The strain along [100] under uniaxial stress at which ZrO2 (Pca2_1) reaches a set density

Runs with MACE-MPA-0 in MACE 0.3.16 are used to find the strain along [100] under uniaxial stress at which ZrO2 (Pca2_1) reaches a density of 5.846 g/cm³. A deviation of up to 0.007 g/cm³ is accepted. Calculations are available only at -2.4, -1.2, 0, +1.2 and +2.4 %.

Run 1 is at 0 % and gives 5.771 g/cm³. A result that is too low calls for a change of setting. The change is chosen because stretching a crystal usually lowers its density. -1.2 % is taken next. It yields 5.807 g/cm³. A straight line through the last two runs reaches the target at about -2.5 %. The nearest available setting is -2.4 %. It gives 5.843 g/cm³. The result matches the target of 5.846 g/cm³ within the tolerance. No further run is needed.